I looked for a crystal among 10 crystals that contain platinum whose elastic constant C12 is 77 GPa to within 3 GPa, computing one at a time with SevenNet-0 in SevenNet.

Here are the candidates with their formation energy, taken from earlier calculations:

```json
[
  {"candidate": "Cu5Pt3", "structure": "P-6m2", "formation energy (eV/atom)": 0.02},
  {"candidate": "AlPtMo6", "structure": "P-4m2", "formation energy (eV/atom)": -0.26},
  {"candidate": "Al6CuPt2", "structure": "I4/mmm", "formation energy (eV/atom)": -0.70},
  {"candidate": "Ga2FePt", "structure": "P4/mmm", "formation energy (eV/atom)": -0.37},
  {"candidate": "MnFe2Pt", "structure": "P3m1", "formation energy (eV/atom)": 0.11},
  {"candidate": "MnNi6Pt", "structure": "Fm-3m", "formation energy (eV/atom)": -0.06},
  {"candidate": "PdPtSbI", "structure": "P3m1", "formation energy (eV/atom)": -0.26},
  {"candidate": "CoNiPt", "structure": "P4/nmm", "formation energy (eV/atom)": 0.04},
  {"candidate": "Pt2Sb3", "structure": "P6_3/mmc", "formation energy (eV/atom)": -0.41},
  {"candidate": "CoNiPtSi6", "structure": "P3m1", "formation energy (eV/atom)": -0.44}
]
```

Going by past results for crystals that contain platinum, those with a higher formation energy mostly show a higher elastic constant C12, and the candidate is chosen accordingly.

First up: MnNi6Pt, giving 173 GPa. Too high. A lower formation energy should help, so Al6CuPt2 (-0.70 eV/atom) comes next and yields 77 GPa. It matches 77 GPa, which ends the search after two runs.